At which pressure does the band gap of ZnPb2F6 (I4/mmm) reach 4.338 eV, within 0.020 eV? This is answered by calculations with optB88-vdW in SIESTA 5.4.2. Calculations are available only at the following settings: 0, 2.5, 5 and 7.5 GPa.

A first calculation at 0 GPa gives 3.960 eV.

An extreme setting was used first, and the value it produced is below the target. Because no setting lies further out, the search proceeds inward to 5 GPa, which gives 4.209 eV.

A linear estimate gives about 7.6 GPa. The next run uses the nearest available setting, 7.5 GPa, and yields 4.344 eV.

The result lies within the tolerance of the target value, and the search stops after three runs.